**Crystals that contain bismuth screened by minimum direct gap**

The task: among 10 crystals that contain bismuth, find one whose minimum direct gap is 0.74 eV, within 0.07 eV. We run r2SCAN in VASP for one crystal at a time.

Earlier calculations give the formation energy of each candidate. Here they are.

```
candidate           formation energy (eV/atom)
LuSc2BiO6 (P4/mmm)                       -2.73
GeBi2Te3Se (Imm2)                        -0.10
KSn2BiO6 (P4/mmm)                        -1.68
VBiSe4 (Cmcm)                            -0.43
NbBiO4 (P-4m2)                           -2.01
Ba4BiPO (I4mm)                           -1.71
Tl3BiCl6 (Fm-3m)                         -1.09
InBi2BrO4 (P4/mmm)                       -1.50
Ba2Ca2BiSbS (I4mm)                       -1.59
Ge2Bi2Te3S2 (Cm)                         -0.12
```

Earlier results for crystals that contain bismuth show that those with a higher formation energy mostly have a smaller minimum direct gap. We use this to guide the choice. First candidate: Ba4BiPO. Its minimum direct gap is 0.90 eV. That is too high. So next we pick a crystal with a higher formation energy: Ba2Ca2BiSbS, at -1.59 eV/atom. It gives 0.86 eV. This is too high, so we go to a crystal with a higher formation energy. That is InBi2BrO4, with -1.50 eV/atom. Its result is 2.47 eV. InBi2BrO4 moved us away from the target. The formation energy alone does not decide the result. The search continues. We are above the target. So we look for a higher formation energy. GeBi2Te3Se, at -0.10 eV/atom, gives 0.20 eV. From the last two results, a straight line points to a formation energy of roughly -0.43 eV/atom. We take VBiSe4, with -0.43 eV/atom, as the closest. It gives 0.74 eV. The search is over after five runs: this crystal is the one we were looking for.